Our target is a mean nearest-neighbour distance of 1.879 Å for AlN (wurtzite), within 0.001 Å. We vary the pressure and calculate each setting with PBEsol in Quantum ESPRESSO. We treat the settings as a discrete list: 0, 1.5, 3, 4.5 and 6 GPa. A run at any value outside this list is not possible.

Our first setting is 1.5 GPa. It gives 1.888 Å. The value so far is too high. Since pressure usually brings the atoms closer together, we move to 3 GPa, which gives 1.883 Å.

We fit a straight line to the last two runs and read off about 4.2 GPa. The run at 4.5 GPa, nearest to that, gives 1.879 Å. The result matches 1.879 Å within the tolerance, which ends the search.